Search among crystals of space group I4/mmm that contain copper for a prescribed transverse speed of sound

SevenNet-l3i5 calculations in SevenNet are used to identify, among 9 crystals of space group I4/mmm that contain copper, a crystal whose transverse speed of sound equals 2.4 km/s within 0.1 km/s. One candidate is calculated at a time. The following table gives the mean atomic mass of each candidate, which is known in advance.

| candidate | mean atomic mass (u) |
|---|---|
| CoCu2 | 62.0 |
| Co2Cu | 60.5 |
| Cu2Pt2Te3S | 116.5 |
| Na2CuO2 | 28.3 |
| Mg3Cu2O5 | 28.0 |
| Zn2CuO3 | 40.4 |
| Co2NiCu | 60.0 |
| Ce2CuO4 | 58.3 |
| Al2Co2Cu | 47.1 |

Earlier results for crystals of space group I4/mmm that contain copper show that a higher mean atomic mass mostly goes with a lower transverse speed of sound, and this trend is used to guide the choice of candidates.

1. Calculation of the first candidate, Co2Cu, gives 2.8 km/s.
2. A higher mean atomic mass is sought next because the value is too high, and CoCu2, with a mean atomic mass of 62.0 u, gives 2.4 km/s.

With this value, the target of 2.4 km/s is reached, and this crystal was taken as the answer after two runs.